The aim is to find which of 16 crystals that contain ruthenium has a density of states near the Fermi level of 0.482 states/eV per atom, to within 0.040 states/eV per atom. The density of states near the Fermi level is calculated for one candidate at a time with RPBE in SIESTA. The crystal structures were relaxed beforehand with PBEsol.

Each candidate's mean atomic mass is available beforehand and is given in the table.

```
candidate   structure  mean atomic mass (u)
V2FeRu         P4/mmm                    65
NiRuSi4          R-3m                    45
NiRuSi2        P4/mmm                    54
RuRe             P3m1                   144
Fe2PdRu          Pmmm                    80
Sr2NbRuO6        C2/m                    47
Sr2TiRuO6      P4/mmm                    42
NiRu           P4/mmm                    80
CuAgRu           P3m1                    91
Al2CoRu        P4/mmm                    53
Nb2FeRu        P4/mmm                    86
Ru3Sb      Cu3Au type                   106
TiNbRu2        P4/mmm                    86
CoNiRu         P2_1/m                    73
Ti2NbRu3       P4/mmm                    82
MnAl2Ru        P4/mmm                    52
```

In earlier results for crystals that contain ruthenium, those with a higher mean atomic mass have mostly had a higher density of states near the Fermi level. This trend, which holds for crystals that contain ruthenium, is used to guide the choice.

NiRuSi2 is tried first and gives 0.346 states/eV per atom.

The value is below the target. The next candidate has a higher mean atomic mass: CoNiRu, at 73 u, which gives 1.404 states/eV per atom.

Since this lies above the target, the next candidate is V2FeRu, with a lower mean atomic mass of 65 u. It gives 1.159 states/eV per atom.

The search ended without a match. Going by the results so far and the rule that guided the search, the wanted crystal should have a mean atomic mass between 54 u and 65 u, but none of the untried candidates falls within that range. The closest result was that of NiRuSi2, at 0.346 states/eV per atom.